Problem: find the biaxial strain in the (001) plane for which the density of states near the Fermi level of TaV2 (cubic Laves) equals 1.270 states/eV per atom within a tolerance of 0.007 states/eV per atom. Calculations use PBE in the unnamed plane-wave code. Consider only 0, +1.2, +2.4 and +3.6 %, since runs at any other setting are not possible here.

The run at +3.6 % returns 1.204 states/eV per atom. The first value is too low, and it was obtained at an end of the range. Only one direction is left. Setting +2.4 % gives 1.272 states/eV per atom. This meets the target of 1.270 states/eV per atom within the tolerance. The search ends after two runs. An interpolation between the calculated points places an exact 1.270 states/eV per atom at roughly +2.44 %.